Target: band gap of 1.889 eV, tolerance 0.100 eV. Candidates: 11 crystals that contain zinc. Method: G0W0@HSE06. Program: VASP 6.6.1. Calculations are made one candidate at a time. The crystal structures were relaxed beforehand with HSE06.

Each candidate is listed with its mean atomic mass, which does not need to be calculated.

| candidate | structure | mean atomic mass (u) |
|---|---|---|
| MgZn3C4N8 | R-3m | 24 |
| ZnS | zinc blende | 49 |
| ZnTe | P6_422 | 96 |
| MgZnC2N4 | P2/m | 21 |
| ZnS | P6_3mc | 49 |
| ZnSnAs2 | I-42d | 83 |
| ZnGeAs2 | I-42d | 72 |
| ZnSiAs2 | I-42d | 61 |
| Mg3ZnC4N8 | R-3m | 19 |
| ZnS | wurtzite | 49 |
| ZnCN2 | R-3m | 26 |

Among crystals that contain zinc, a higher mean atomic mass has mostly gone with a smaller band gap in earlier results. The next candidate is chosen on this basis. For ZnS (wurtzite), the first crystal calculated, the band gap comes out as 3.886 eV. Above target. Selecting a higher mean atomic mass: ZnSnAs2, mean atomic mass 83 u, result 0.775 eV. Joining the last two results by a straight line gives a mean atomic mass of about 71 u for the target. The closest candidate left is ZnGeAs2, at 72 u, which yields 1.252 eV. A straight line through the last two results puts the target at a mean atomic mass of about 57 u. Of the remaining candidates, ZnSiAs2 (61 u) comes nearest. It gives 1.881 eV. This crystal is the one sought, and the search ends.